Adjusting pressure in CS2 (Cmce) until the extinction coefficient at 193 nm matches the target

Target for CS2 (Cmce): an extinction coefficient at 193 nm of 0.846, within 0.020. I change the pressure and calculate each setting with HSE06+D3 in VASP. My runs have to be done at one of 0, 0.5, 1 and 2 GPa.

Run 1 at 0 GPa: 0.576. My starting point was already at the end of the range, and the result there was too low. That leaves only one direction to go, so the next run was 1 GPa, which gave 0.800.

The last step went the right way but not far enough, so I went further, to 2 GPa. It gives 0.915. No setting hits the target. 1 GPa and 2 GPa are neighbours, and 0.846 lies between their results, but neither is within tolerance. The closest is 1 GPa with 0.800. A straight line between the two reaches 0.846 at about 1.40 GPa.